The question here is which biaxial strain in the (001) plane brings the mean nearest-neighbour distance of LaMn2Ge2 (I4/mmm) to 2.598 Å, within 0.002 Å. We answer it with PBE calculations in GPAW 26.7.0. Results can be obtained for -4.5, -3, -1.5 and 0 % and nothing in between.

A first calculation at -1.5 % yields 2.583 Å.

The value so far is too low. Since stretching a crystal usually moves its atoms apart, the next setting to try is 0 %, which gives 2.597 Å.

With this result inside the tolerance, the search is complete after two runs.